A search among sheets that contain tellurium for a wanted in-plane Young's modulus

Among 9 sheets that contain tellurium, which one has an in-plane Young's modulus of 67 N/m, within 1 N/m? To answer this, we calculate the in-plane Young's modulus with PET-OMat-S+D3(BJ) in UPET 0.3.1, one candidate after another. The table below gives the mean nearest-neighbour distance of each candidate, taken from earlier calculations.

| candidate | mean nearest-neighbour distance (Å) |
|---|---|
| GaTe | 2.56 |
| Al6TeSe3S2 | 2.42 |
| Al3Ga2InTe6 | 2.61 |
| Y2Te3 | 3.01 |
| InSbTe3 | 2.97 |
| In6TeSe3S2 | 2.63 |
| BiSbTe3 | 3.05 |
| AlInTe2 | 2.71 |
| WMoTe4 | 2.72 |

Among sheets that contain tellurium, a larger mean nearest-neighbour distance mostly goes with a lower in-plane Young's modulus. We use this to guide the search.

A first calculation, for Al3Ga2InTe6, gives an in-plane Young's modulus of 53 N/m.

This is too low. The next candidate should have a smaller mean nearest-neighbour distance. We take Al6TeSe3S2, with a mean nearest-neighbour distance of 2.42 Å. It gives 70 N/m.

The result lies above the target. We therefore turn to a crystal with a larger mean nearest-neighbour distance: GaTe, at 2.56 Å. Its value is 57 N/m.

This search closes without a result after three runs. Its guiding rule and the values found so far point to a mean nearest-neighbour distance above 2.42 Å and below 2.56 Å. No candidate left untried lies in that window. The best approach was 70 N/m, for Al6TeSe3S2.